Among 11 crystals that contain zirconium, the search is for a crystal with a band gap of 1.83 eV, allowing 0.10 eV. Each candidate's band gap is computed in turn with LDA in GPAW 26.7.0. The geometries were not optimised in these calculations but taken from an earlier relaxation with PBE.

The mean atomic mass is already known for each candidate and is listed in the following table.

\begin{tabular}{lr}
\hline
candidate & mean atomic mass (u) \\
\hline
Zr2SiGeO8 (Cmmm) & 34.3 \\
ZrHfC2 (P4/mmm) & 73.4 \\
ZrHfO4 (Pmmn) & 55.6 \\
SrZrAl2O6 (P4/mmm) & 32.9 \\
BaZrAl2O6 (R32) & 37.9 \\
ZrTi2Pb3O9 (P4mm) & 63.5 \\
ZrHfIr6B (P4mm) & 159.3 \\
ZrTaSiC (R3m) & 78.1 \\
BaSrZrRuO6 (Cm) & 51.3 \\
Zr3Ge4Sn (P3m1) & 85.4 \\
Y4Zr3HfO14 (R-3m) & 46.9 \\
\hline
\end{tabular}

Among crystals that contain zirconium, previous calculations indicate that a higher mean atomic mass usually goes with a smaller band gap. This trend informs which candidate to examine next. The first candidate is BaZrAl2O6, whose band gap comes out as 2.97 eV. The last result lies above the target, which points to a crystal with a higher mean atomic mass. ZrTi2Pb3O9, at 63.5 u, produces 1.77 eV. This crystal fulfils the requirement, and no further candidates need to be examined.